Search over pressure for a target lattice parameter a in TiAl (P4/mmm)

Using GPAW 26.7.0 with PBEsol, we look for the pressure at which the lattice parameter a of TiAl (P4/mmm) comes to 2.759 Å, to within 0.003 Å. At settings other than 0, 2, 4, 6 and 8 GPa, no runs can be done.

At 8 GPa, the first run gives 2.745 Å. Next is 4 GPa, chosen because pressure usually shortens the lattice parameters and the value so far is too low. It gives 2.771 Å. A straight line through the last two runs reaches the target at about 5.8 GPa. The nearest available setting, 6 GPa, gives 2.758 Å. The target of 2.759 Å is met within the tolerance, and the search is complete after three runs.